The question is this. At which pressure does the band gap of Ca2GeO4 (I4/mmm) reach 3.9 eV, within 0.1 eV? Calculations with PBEsol in Quantum ESPRESSO will answer it. Only the settings 0, 5, 10 and 15 GPa can be computed. Values between them are not available.

The first setting is 0 GPa. It gives 3.3 eV.

The value from the first run is too low. That run used the outermost setting, so nothing lies further in that direction. We therefore turn to 5 GPa, and obtain 3.6 eV.

On a linear estimate, the target lies at about 10.0 GPa. The nearest setting we can use is 10 GPa. There the value is 3.9 eV.

At 10 GPa, the result of 3.9 eV is acceptable. The search is complete.